## Finding the share of Pt replaced by Ni that gives PtAs2 (Pa-3) a chosen shear modulus

The goal is a shear modulus of 61.3 GPa for PtAs2 (Pa-3), with a tolerance of 1.0 GPa. We vary the share of Pt replaced by Ni and calculate each case with PET-OMat-S in UPET 0.3.1. Only a fixed set of settings can be run: 0, 25, 50, 75 and 100 %.

We start at 25 %. The result is 69.4 GPa. That is too high. One run does not show which way to go, so a second run follows at 0 %. It gives 77.8 GPa. A linear estimate from the last two runs puts the target at about 49 %. The closest setting we can use is 50 %, and it gives 61.1 GPa. The result lies within the tolerance, so no further runs are needed.